### Finding the biaxial strain in the (001) plane that gives Sr2Sb2S3O2 (C2/m) the required strain normal to the plane

Target: a strain normal to the plane of 0.66 % for Sr2Sb2S3O2 (C2/m), within 0.10 %. Setting varied: biaxial strain in the (001) plane. Method: r2SCAN+rVV10 in the unnamed code. Keep in mind that the calculations are available at -2.4, -1.2, +1.2 and +2.4 % and at no other settings.

At +2.4 %, the result is -1.31 %. The current value is too low, and a crystal that is stretched in a plane usually gets thinner across it. This points to -1.2 % as the next setting. The run gives 0.70 %. That meets the target within the tolerance, which ends the search after two runs. Exactly 0.66 % corresponds, by interpolation between the runs, to about -1.13 %.